Which of 9 crystals of space group P6_3/mmc has a shear modulus of 31 GPa, within 1 GPa? To find out, the shear modulus was calculated for one candidate after another with rVV10 in the unnamed code. The following table shows the mean nearest-neighbour distance of each candidate, which was obtained in earlier calculations.

| candidate | mean nearest-neighbour distance (Å) |
|---|---|
| BP | 1.858 |
| B3AsN2 | 1.677 |
| WO2 | 2.066 |
| NbS2 | 2.505 |
| MoS2 | 2.435 |
| MoTe2 | 2.765 |
| WTe2 | 2.768 |
| ZrTe2 | 2.956 |
| MoSe2 | 2.569 |

Among crystals of space group P6_3/mmc, previous results show that the shear modulus is mostly lower where the mean nearest-neighbour distance is larger, so the choice was guided by the mean nearest-neighbour distance.

The first candidate is BP, and its shear modulus comes out as 46 GPa. As this is too high, a crystal with a larger mean nearest-neighbour distance was needed, and MoS2, at 2.435 Å, gives 36 GPa. A linear estimate based on the last two results suggests a mean nearest-neighbour distance of about 2.724 Å. Of the remaining crystals, MoTe2 (2.765 Å) lies nearest to this, and its result is 26 GPa. The last two results give a linear estimate of about 2.600 Å for the mean nearest-neighbour distance. Among those left, MoSe2 comes nearest at 2.569 Å, and its result is 31 GPa. This lies close enough to the target of 31 GPa, so the search ended with this crystal after four runs.